### Which of the crystals of three elements has the wanted formation energy?

Which of 10 crystals of three elements has a formation energy of −0.4823 eV/atom, within 0.0700 eV/atom? To answer this, we calculate the formation energy with PBEsol in VASP 6.6.1, one candidate at a time.

Earlier calculations already give the mean nearest-neighbour distance of each candidate, as listed in the table below.

| candidate | structure | mean nearest-neighbour distance (Å) |
|---|---|---|
| W4CS | I-4m2 | 2.19 |
| Mg3FeO4 | Pm-3m | 2.11 |
| Sn4PbSe5 | I4/mmm | 2.97 |
| Mg5HgO6 | P-6m2 | 2.06 |
| ScTaN2 | P6_3/mmc | 2.20 |
| Zr3Si3N8 | P-6 | 1.83 |
| Y3GaC | Pm-3m | 2.60 |
| ScVN2 | R-3m | 2.10 |
| ScTaO4 | Cmmm | 2.00 |
| Lu2InN3 | P-3m1 | 2.34 |

Among crystals of three elements, earlier results show a general pattern: where the mean nearest-neighbour distance is larger, the formation energy is mostly higher as well. This helps guide the search. The first candidate is ScTaO4, with a formation energy of −3.2370 eV/atom. Below the target: a larger mean nearest-neighbour distance is needed, and Sn4PbSe5, at 2.97 Å, gives −0.4679 eV/atom. With this result the search ends: this crystal is the one that was looked for.